At what biaxial strain in the (001) plane does the volume per atom of Hg2SeS (Cm) come to 26.3 Å³ (within 0.1 Å³)? To find out, we ran Stillinger-Weber calculations in LAMMPS 22 Jul 2025. Only a fixed set of settings is available for runs, namely -1.2, 0, +1.2 and +2.4 %.

We start at 0 % and get 26.6 Å³.

So far the result is too high. The physics helps here: stretching a crystal usually gives it more volume. Following that, we go to -1.2 %, which gives 26.3 Å³. The target of 26.3 Å³ is met within the tolerance, and the search ends here.